We searched among 13 crystals of three elements for one with a transverse speed of sound of 4.977 km/s, within 0.100 km/s, calculating the transverse speed of sound with SevenNet-l3i5 in SevenNet 0.13.0 for one candidate at a time. The mean atomic mass of each candidate is already known and is listed in the following table.

| candidate | mean atomic mass (u) |
|---|---|
| TiCrN2 (Pmm2) | 31.97 |
| ZrMoN2 (P-6m2) | 53.80 |
| WMoN2 (P-3m1) | 76.95 |
| Ti3MoSi4 (Pm) | 43.99 |
| MgSc3O (Pm-3m) | 35.03 |
| VNi3N (Pm-3m) | 48.21 |
| MgSiO3 (C2/m) | 20.08 |
| SiGe2Sn3 (P3m1) | 88.25 |
| Y3GaO6 (R3) | 43.24 |
| ZrCrN2 (P-3m1) | 42.81 |
| CrMoC (P3m1) | 53.32 |
| YTi3O6 (R3) | 32.85 |
| Ti3MoN2 (Imm2) | 44.59 |

The choice of candidates was guided by earlier results for crystals of three elements, in which a higher mean atomic mass mostly goes together with a lower transverse speed of sound.

1. The search started with WMoN2, whose transverse speed of sound comes out as 3.149 km/s.
2. As the value lies below the target, the search continued with MgSc3O, which has a lower mean atomic mass of 35.03 u and gives 3.400 km/s.
3. The value falls short of the target, and we therefore selected TiCrN2, whose mean atomic mass of 31.97 u is lower. Its calculation gives 4.868 km/s.
4. This is below the target, so we turned to a crystal with a lower mean atomic mass, namely MgSiO3 (20.08 u), which gives 4.959 km/s.

This candidate is accordingly the crystal in question, which brought the search to an end.